The task is to find, among 14 crystals of space group I4/mmm, one with a density of 14.904 g/cm³ within 0.300 g/cm³. Candidates are calculated one by one with PBEsol in VASP 6.6.1.

For each candidate, the mean atomic mass is already available:

| candidate | mean atomic mass (u) |
|---|---|
| CoNi2Sn6 | 98.73 |
| MgIn2 | 84.65 |
| Co3Pt2Si10 | 56.52 |
| Ba2SiO4 | 52.39 |
| K4IBr2Cl | 59.82 |
| Ca2PdCl2O2 | 41.35 |
| PrFe2Ge2 | 79.57 |
| YCo2B2 | 45.68 |
| Rb2PtH4 | 52.86 |
| CaN2 | 22.70 |
| Co2NiSi6 | 38.34 |
| PtRhRu2 | 125.03 |
| AlFe2Mo | 58.66 |
| MnCo4Ni2Pt | 75.39 |

The search is guided by a trend seen in earlier results for crystals of space group I4/mmm: where the mean atomic mass is higher, the density is mostly higher as well.

First comes Ca2PdCl2O2. Its density is 4.117 g/cm³.

The result is too low. A crystal with a higher mean atomic mass follows, PtRhRu2 at 125.03 u, and gives 15.099 g/cm³.

Its result meets the target of 14.904 g/cm³ within the tolerance, and the search among the crystals ends.